Using r2SCAN in the unnamed code, we searched for the biaxial strain in the (100) plane at which Ga2AsP (P-4m2) has an electronic permittivity of 10.314, within 0.020. Only -0.5, 0, +0.5 and +1 % are available as settings for the runs.

The run at 0 % gives 10.355. Too high. The next run, at +1 %, shows which way to go: it gives 10.508.

A straight line through the last two runs reaches the target at about -0.27 %. The nearest available setting is -0.5 %, which gives 10.280. -0.5 % and 0 % are adjacent settings, and the target of 10.314 falls between their results. Neither result lies within the tolerance. The search therefore ends without a match. The nearest result is 10.280, from -0.5 %. By linear interpolation, the target would be reached near -0.27 %.